Among 13 crystals of space group Pnnm, a crystal with a minimum optical phonon frequency of 66.4 cm⁻¹ within 5.0 cm⁻¹ is sought. The candidates are calculated one after another with MACE-MPA-0 in MACE.

For each candidate, the volume per atom obtained in earlier calculations is given in the table below.

```
candidate  volume per atom (Å³)
OsAs2                    17.184
Mg3B2S6                  18.370
CuPdSn2                  20.126
RuAs2                    17.097
FeTe2                    20.589
LaAuS2                   25.823
CoNiSn2                  17.361
RuP2                     14.727
CuAuSn2                  21.682
MgNb2S4                  18.043
CoPdSn2                  18.997
MgGe2B2                  14.829
FeP2                     12.584
```

Earlier results for crystals of space group Pnnm show that those with a larger volume per atom mostly have a lower minimum optical phonon frequency. This trend was used to guide the choice of candidates.

The first candidate is RuP2, for which a minimum optical phonon frequency of 151.7 cm⁻¹ is obtained. The value is too high, and CuPdSn2, having a larger volume per atom of 20.126 Å³, is therefore examined. It gives 42.6 cm⁻¹. Linear estimation based on the previous two results points to a volume per atom of about 18.948 Å³. Accordingly, CoPdSn2, with 18.997 Å³, is calculated next, giving 33.2 cm⁻¹. The rule of thumb is not borne out by CoPdSn2, whose result lies further from the target. Factors other than the volume per atom are evidently involved, and further candidates are calculated. To raise the result, a crystal with a smaller volume per atom is selected: RuAs2 (17.097 Å³). Its calculation yields 117.2 cm⁻¹. From a straight line through the last two points, the target is expected near a volume per atom of 18.246 Å³. Among those remaining, Mg3B2S6 (18.370 Å³) is nearest, and its calculation gives 68.6 cm⁻¹. This crystal is therefore the one that was sought, and the search was concluded after five runs.